The question for Ca4GeN4 (P2_1/c) is at which biaxial strain in the (010) plane its minimum direct gap reaches 2.517 eV, within 0.005 eV. We answer it with HSE06 calculations in the unnamed plane-wave code. These calculations start from structures relaxed with r2SCAN, not with the method used for the properties themselves. Runs exist for -3, -1.5, 0, +1.5 and +3 % and for no other settings, so the question has to be answered on this grid.

The first run, at +1.5 %, gives 2.409 eV. Too low, then. To learn which way to go, a second run is made at -1.5 %, and it gives 2.501 eV. The direction is right, but the target has not been reached. The next run, at -3 %, yields 2.527 eV. No setting meets the tolerance. The target of 2.517 eV falls between the results for the neighbouring settings -3 % and -1.5 %, and there is no setting between these two to try. Of the two, -3 % comes closer, giving 2.527 eV. Interpolating linearly, we would expect the target near -2.4 %.

Each run mentioned above appears in the table that follows, in the sequence in which it was carried out.

| strain (%) | minimum direct gap (eV) |
|---|---|
| 1.5 | 2.409 |
| -1.5 | 2.501 |
| -3 | 2.527 |